## Thickness of a film with (100) faces and the electron affinity of Ag2S3 (Fdd2)

Calculations with r2SCAN in VASP 6.6.1 were used to find at which thickness of a film with (100) faces the electron affinity of Ag2S3 (Fdd2) came to 4.31 eV, within 0.01 eV. Runs were possible only at 6, 9, 12 and 15 Å.

The first run, at 12 Å, gave 4.34 eV. The value exceeded the target, and one run alone gave no direction. A run at 15 Å followed and gave 4.31 eV. This met the target within the tolerance. In all, two runs were made.